Which of 10 crystals that contain cobalt has a density of states near the Fermi level of 0.69 states/eV per atom, within 0.02 states/eV per atom? To answer this, candidates are calculated one after another with r2SCAN in VASP 6.6.1. The calculations used crystal structures that had been relaxed beforehand with PBEsol.

The mean atomic mass is already known for each candidate and is listed in the table below.

| candidate | structure | mean atomic mass (u) |
|---|---|---|
| Al5CoIr | Cm | 55 |
| Nb3Co3SiGe2 | P-62m | 70 |
| Co2AsP | P-6m2 | 56 |
| FeCo8 | I4/mmm | 59 |
| Co5PdSiGe2 | Amm2 | 64 |
| NbCoCu | Imma | 72 |
| Co2NiPd | Pmmm | 71 |
| CoNiSnS4 | Cm | 52 |
| FeCo | Cmme | 57 |
| Co4SiGe | P-6m2 | 56 |

For crystals that contain cobalt, earlier results show that a higher mean atomic mass mostly goes with a higher density of states near the Fermi level, and the choice of candidates followed this trend.

1. We start with Co2AsP, which gives a density of states near the Fermi level of 0.55 states/eV per atom.
2. This is too low, so a crystal with a higher mean atomic mass is next: FeCo8, whose mean atomic mass is 59 u. It gives 0.68 states/eV per atom.

This is within the tolerance, and the search ended after two runs with this crystal.